The surface energy of films that contain manganese and the selection of a candidate

Calculations with PET-OMat-S in UPET are used, one candidate at a time, to find which of 11 films that contain manganese has a surface energy of 2.554 J/m² to within 0.090 J/m². From earlier calculations, the mean nearest-neighbour distance is available for every candidate. These values appear in the table that follows.

\begin{tabular}{lrrr}
\hline
candidate & crystal structure & film & mean nearest-neighbour distance (Å) \\
\hline
MnNiTeSe(11-20) & P3m1 & 7.8 Å & 2.4281 \\
MnB(001) & Pnma & 6.1 Å & 1.9339 \\
MnWSi2(010) & Amm2 & 7.5 Å & 2.3986 \\
MnIrB4(110) & Pmm2 & 4.8 Å & 1.8086 \\
TiVMnFe(110) & P4mm & 4.1 Å & 2.3495 \\
Mn8N(111) & Fm-3m & 4.1 Å & 1.9662 \\
MnNiTe2(11-20) & R-3m & 3.8 Å & 2.5251 \\
TiMnRhGe(110) & F-43m & 8.4 Å & 2.5466 \\
BaMn2P2(101) & I4/mmm & 3.6 Å & 2.4393 \\
Mn2InB2(100) & Cmmm & 7.2 Å & 2.0713 \\
MnNiO2(110) & P4/mmm & 6.5 Å & 2.1428 \\
\hline
\end{tabular}

As earlier results for films that contain manganese show, those with a larger mean nearest-neighbour distance tend to have a lower surface energy, which serves as a guide in choosing candidates. The first candidate is BaMn2P2(101), with a surface energy of 1.094 J/m². To bring the value up, the next candidate is Mn2InB2(100), whose mean nearest-neighbour distance is smaller at 2.0713 Å. The result is 2.112 J/m². Linear estimation from the last two results gives a mean nearest-neighbour distance of about 1.9115 Å. Of the remaining crystals, MnB(001), at 1.9339 Å, lies nearest, and it yields 3.162 J/m². A straight line through the last two results puts the target at a mean nearest-neighbour distance of about 2.0135 Å. Of the candidates left, Mn8N(111) comes nearest at 1.9662 Å, and it gives 2.533 J/m². With this result inside the tolerance, the search among crystals ends after four runs.